We sought the crystal among 16 crystals of space group P-1 whose band gap is 3.515 eV, within 0.100 eV. The band gap was calculated for one candidate at a time with r2SCAN in GPAW 26.7.0. For each candidate, the formation energy has been calculated previously. The values are collected below.

```json
[
  {"candidate": "VCrB2", "formation energy (eV/atom)": -0.647},
  {"candidate": "WSnTe2Se2", "formation energy (eV/atom)": -0.183},
  {"candidate": "HfSi2GeO8", "formation energy (eV/atom)": -2.682},
  {"candidate": "NaAs3H2O9", "formation energy (eV/atom)": -1.312},
  {"candidate": "Y2Sc4As3Te3", "formation energy (eV/atom)": -1.601},
  {"candidate": "ScTaO4", "formation energy (eV/atom)": -3.465},
  {"candidate": "AlAgPt2F12", "formation energy (eV/atom)": -2.037},
  {"candidate": "Sc3Al2InN6", "formation energy (eV/atom)": -1.428},
  {"candidate": "Zn2PHSe5", "formation energy (eV/atom)": -0.351},
  {"candidate": "ZrHfGe2O8", "formation energy (eV/atom)": -2.696},
  {"candidate": "CuWSe4", "formation energy (eV/atom)": -0.160},
  {"candidate": "PdPtAs4", "formation energy (eV/atom)": -0.389},
  {"candidate": "Rb4SiO4", "formation energy (eV/atom)": -2.122},
  {"candidate": "Rb4GeO4", "formation energy (eV/atom)": -1.758},
  {"candidate": "TiWMoSnS8", "formation energy (eV/atom)": -0.797},
  {"candidate": "HfSiGePbO8", "formation energy (eV/atom)": -2.193}
]
```

The search is guided by a trend seen in earlier results for crystals of space group P-1. In these, a higher formation energy is mostly accompanied by a smaller band gap. WSnTe2Se2 was calculated first and gave a band gap of 0.000 eV. The last result fell short of the target. We therefore moved to a lower formation energy and calculated HfSi2GeO8 (-2.682 eV/atom), obtaining 3.476 eV. It is therefore the crystal that was looked for. The search required two runs.